Target for Ga3SbAs2 (Imm2): a maximum zone-centre phonon frequency without LO shift of 276 cm⁻¹, within 1 cm⁻¹. I vary the biaxial strain in the (100) plane and calculate each setting with PBEsol in GPAW 26.7.0. My calculations are restricted to -3, -2, -1 and 0 %, so the answer has to come from those runs.

The first setting I try is 0 %. Result: 265 cm⁻¹. The first run already sat at an end of the available settings and gave a value that is too low. Only one direction is left to try. I took -1 %, which gives 272 cm⁻¹. From a straight line through the last two runs the target should lie at about -1.6 %. At -2 %, the closest I can use, I get 278 cm⁻¹. Search finished with no setting inside the tolerance. -2 % and -1 % sit next to each other and their results enclose 276 cm⁻¹. The better of the two is -2 %, giving 278 cm⁻¹. A straight line through both results crosses 276 cm⁻¹ at about -1.7 %.

All runs described above are listed below in the order I made them.

```
strain (%)  max. phonon at Γ, no LO shift (cm⁻¹)
0                                            265
-1                                           272
-2                                           278
```